This search looks for the share of Se replaced by Te at which the lattice parameter a of ZnHgSeS (P3m1) comes to 4.115 Å, within 0.007 Å, using Stillinger-Weber in LAMMPS. Only the settings 0, 25, 50, 75 and 100 % are available for runs.

We start at 0 % and obtain 4.076 Å. The opening run at the extreme setting falls short of the target. This leaves settings on one side only, and 50 % comes next, with a result of 4.153 Å. A straight line through the last two runs reaches the target at about 25 %. The nearest available setting is 25 %, which gives 4.118 Å. The target of 4.115 Å is met within the tolerance, so no further run is needed.